The goal is to find, among 8 crystals of space group P4mm, a crystal whose band gap is 0.87 eV to within 0.06 eV. The band gap was computed with WC in Elk 10.4.9, candidate by candidate. The atomic positions and cells were relaxed with PBE first, and the calculations here were run on those structures. Known mean atomic mass for all candidates:

| candidate | mean atomic mass (u) |
|---|---|
| KNbO3 | 36.00 |
| K2Ca2BiAs | 73.71 |
| Pd3IrSi4 | 77.98 |
| BaSrZn2N2F2 | 52.72 |
| Sc2Cu3Ru3C2 | 60.78 |
| K2Ca2SbAs | 59.17 |
| Pd3PtSi4 | 78.34 |
| K2Ca2AsP | 44.04 |

For crystals of space group P4mm, earlier results suggest that those with a higher mean atomic mass mostly have a smaller band gap. That helps narrow down which candidate to try.

1. KNbO3 comes first, at 1.53 eV.
2. Since the result is above the target, I picked a crystal with a higher mean atomic mass, BaSrZn2N2F2 with 52.72 u, and got 1.23 eV.
3. Going by a straight line through the last two results, the target sits at roughly 72.78 u in mean atomic mass. Next is K2Ca2BiAs (73.71 u), the closest match left, at 0.90 eV.

It's within the tolerance, so this is the one. Total: three runs.